This section describes a search among 13 crystals that contain nickel for a formation energy of -0.465 eV/atom (tolerance 0.060 eV/atom). Candidates were calculated sequentially with PBE in VASP.

The following table lists, for each candidate, the mean nearest-neighbour distance established in earlier calculations.

```
candidate    structure  mean nearest-neighbour distance (Å)
MnFeNiPdPt4       Amm2                                2.669
Ni2RuGe        Heusler                                2.534
Ti2Ni2N3F3          R3                                1.969
MnFeCo3Ni3        P4mm                                2.492
La4NiS6O        P6_3mc                                2.516
Co3NiSn4            R3                                2.615
Ni2BiSb          P-6m2                                2.604
MnFe2Ni9        P4/mmm                                2.494
Fe2Ni3Pd2Ir       Pmm2                                2.538
Ni5Pd3Si8           Cm                                2.335
CoNiAs2          P-3m1                                2.419
MnInNi2        Heusler                                2.625
Co2Ni2As3P        Pmm2                                2.356
```

Previous results for crystals that contain nickel show a general tendency for the formation energy to be higher when the mean nearest-neighbour distance is larger, and candidates were chosen with this in mind.

We began with Ni2BiSb, obtaining a formation energy of -0.138 eV/atom. Since the result is too high, a candidate with a smaller mean nearest-neighbour distance was selected, namely MnFe2Ni9 (2.494 Å), which gives -0.103 eV/atom. The calculation for MnFe2Ni9 runs counter to the rule of thumb, indicating that factors other than the mean nearest-neighbour distance also play a role. Being above the target, this result points to a smaller mean nearest-neighbour distance. CoNiAs2, with 2.419 Å, was therefore calculated next and gives -0.271 eV/atom. A linear estimate from the two most recent results places the target near a mean nearest-neighbour distance of 2.332 Å. The nearest remaining candidate is Ni5Pd3Si8, with 2.335 Å, which yields -0.479 eV/atom. The search thus ends with this crystal, whose value agrees with the target of -0.465 eV/atom within the tolerance.